**Screening crystals of three elements by their minimum direct gap**

In this example we search among 12 crystals of three elements. The goal is a minimum direct gap of 1.05 eV, within 0.10 eV. We run r2SCAN calculations in the unnamed code, one candidate after another. Before these calculations, the structures were relaxed. The method used for that step was PBE.

We already know the mean atomic mass of each candidate. They are shown in the table below.

```
candidate  structure  mean atomic mass (u)
Si7Ge8Sn          Cm                    56
Li7SbO6           R3                    19
PbTiO3          I4/m                    61
Zr3HfO8         C222                    48
BaTiO3      P6_3/mmc                    47
InAlSb2          R3m                    96
ZnCdSe2          R3m                    84
Mg4SnO5         R-3m                    30
LiAuO           Fddd                    73
ZrHfO4            Pc                    56
AlGa3O6           R3                    33
AlBiO3           R3m                    57
```

For crystals of three elements, a higher mean atomic mass mostly goes with a smaller minimum direct gap. Earlier results show this. It helps us pick the next candidate.

Let us begin with BaTiO3. Its minimum direct gap is 2.19 eV. The result is above what we want. We turn to PbTiO3, which has a higher mean atomic mass of 61 u. Its calculation gives 2.75 eV. Here the rule of thumb fails. PbTiO3 moved us away from the target. The mean atomic mass does not explain everything. We continue. Since that is too high, we choose ZnCdSe2, with a higher mean atomic mass of 84 u, and obtain 1.11 eV. That is a match. The crystal meets the target of 1.05 eV, and the search ends after three runs.